**Tuning the density of Rh (hcp) by strain along [0001] under uniaxial stress**

Calculations with r2SCAN in VASP are used to find the strain along [0001] under uniaxial stress at which the density of Rh (hcp) comes to 12.326 g/cm³, to within 0.004 g/cm³. Calculations are available only at -1, -0.5, 0, +0.5 and +1 %.

A first calculation at 0 % yields 12.369 g/cm³.

Stretching a crystal usually lowers its density, as is known. As the value so far is too high, the search continues with +1 %, which produces 12.327 g/cm³.

This is within the tolerance of the target, and the search ends here.